The volume per atom of Na3Ag2Cl5 (C2/m) depends on the strain along [001] under uniaxial stress. We look for the strain along [001] under uniaxial stress at which it equals 21.750 Å³, within 0.006 Å³. All runs use AM05 in SIESTA. Only the settings -0.75, 0, +0.75 and +1.5 % are available for the calculations.

The first run is at 0 %. It gives 21.707 Å³. Physics helps here: stretching a crystal usually gives it more volume. The current value is too low. So we move to +0.75 %. Its result is 21.747 Å³. That is close enough to 21.750 Å³. No further run is needed.